**Finding the share of Se replaced by Te that gives W3MoSe4S4 (Pm) a chosen mean nearest-neighbour distance**

Our goal: tune the share of Se replaced by Te until the mean nearest-neighbour distance of W3MoSe4S4 (Pm) comes to 2.5313 Å, to within 0.0040 Å. Each run is a rev-vdW-DF2 calculation done in CP2K 2026.2. The list of possible settings is short: 0, 25, 50, 75 and 100 %. Nothing outside that list can be run.

We begin at 25 %, which gives 2.4792 Å. Too low so far, and one run doesn't tell us the direction. We try 50 % next and get 2.4955 Å. The last step helped but didn't go far enough. At 75 %, further along, we get 2.5112 Å. That step went the right way but not far enough, so we go on to 100 %. It gives 2.5325 Å. This result is close enough to the target of 2.5313 Å, which ends the search. For the record, an interpolation between runs puts exactly 2.5313 Å at roughly 98.6 %.